At which biaxial strain in the (100) plane does the density of Ti2SiGe (C2/m) reach 5.228 g/cm³, within 0.005 g/cm³? Calculations with PET-OMat-S in UPET 0.3.1 can answer this. Runs were possible at a fixed set of settings only. These were -1, -0.5, 0, +0.5 and +1 %.

At +0.5 %, the calculation gives 5.253 g/cm³.

The search tries +1 % next and gets 5.230 g/cm³. The reason for this choice is simple. The value was too high, and stretching a crystal usually lowers its density.

The value is within the tolerance. No further runs are needed.